Which of 11 films with (001) faces that contain silicon has a work function of 3.488 eV, to within 0.080 eV? We calculate the work function with PBEsol in VASP, one candidate at a time. Earlier calculations give the following values of mean nearest-neighbour distance for the candidates.

\begin{tabular}{lrrr}
\hline
candidate & crystal structure & film & mean nearest-neighbour distance (Å) \\
\hline
HfTa2Si6(001) & – & 13 Å, Si at the surface & 2.5780 \\
YbSi(001) & Cmcm & 11.5 Å & 2.7057 \\
BaPtSi(001) & – & 10 Å, Pt at the surface & 2.5932 \\
NbPdSi(001) & Pnma & 7.4 Å & 2.5041 \\
ZrPtSi(001) & Pnma & 15.1 Å & 2.5563 \\
Ti2WSi6(001) & C2/m & 9.1 Å & 2.5653 \\
CoReSi2(001) & P2\_1 & 9.3 Å & 2.3405 \\
HfSi(001) & – & 8 Å, Hf at the surface & 2.5354 \\
Si2C3(001) & C2/m & 12.7 Å & 1.6740 \\
Ba3AgPt2Si3(001) & – & 10 Å, Ag at the surface & 2.6292 \\
Co2PtSi6(001) & Immm & 22.8 Å & 2.3087 \\
\hline
\end{tabular}

Earlier results for films with (001) faces that contain silicon show that those with a larger mean nearest-neighbour distance mostly have a smaller work function. We use this to guide the choice. The search opens with Ti2WSi6(001). Its work function is 4.943 eV. The result is above the target. We therefore try YbSi(001), with a larger mean nearest-neighbour distance of 2.7057 Å, and obtain 3.518 eV. This crystal meets the requirement, which completes the search.